## Screening of crystals of space group P-6m2 that contain sulfur for a target formation energy

The task is to find, among 11 crystals of space group P-6m2 that contain sulfur, one whose formation energy equals -1.136 eV/atom within 0.030 eV/atom. Each candidate is calculated in turn with CP2K at the rev-vdW-DF2 level.

The table below lists the candidates together with their mean nearest-neighbour distance, as obtained in earlier calculations.

```
candidate   mean nearest-neighbour distance (Å)
NbSeS                                    2.5449
HfWTe2S2                                 2.7039
WSnSe2S2                                 2.6563
PtTeS                                    2.6239
WSnS4                                    2.5272
TiMo3S8                                  2.4258
TaSeS                                    2.5423
TaSnS4                                   2.5620
ZrWS4                                    2.5010
TaMo3Te6S2                               2.6764
MoSeS                                    2.4821
```

Earlier results for crystals of space group P-6m2 that contain sulfur show that a larger mean nearest-neighbour distance mostly goes with a higher formation energy. This is used to guide the choice of candidates. For WSnS4, the first candidate, a formation energy of -0.458 eV/atom is calculated. Too high a value calls for a smaller mean nearest-neighbour distance, and TiMo3S8, with 2.4258 Å, is calculated next, yielding -1.119 eV/atom. The target, -1.136 eV/atom, is met by this crystal, which is therefore the one sought.